# Adjusting strain along [100] under uniaxial stress to reach a target transverse strain in Al3NiPtMo (Amm2)

To find the strain along [100] under uniaxial stress at which Al3NiPtMo (Amm2) has a transverse strain of -0.74 % within 0.09 %, runs at several settings are calculated with PBEsol in VASP. Calculations are available only at -2.4, -1.2, +1.2 and +2.4 %.

The calculation at +1.2 %, the first in the series, gives -0.48 %.

So far the value is too high. It is known that a crystal that is stretched in one direction usually shrinks across it, and this points to +2.4 % as the next setting. The calculation there gives -0.91 %. No available setting meets the target of -0.74 %. Its value lies between the results for the neighbouring settings +1.2 % and +2.4 %, but both miss the tolerance. The nearest is +2.4 %, at -0.91 %, and a linear interpolation places the target at about +1.9 %.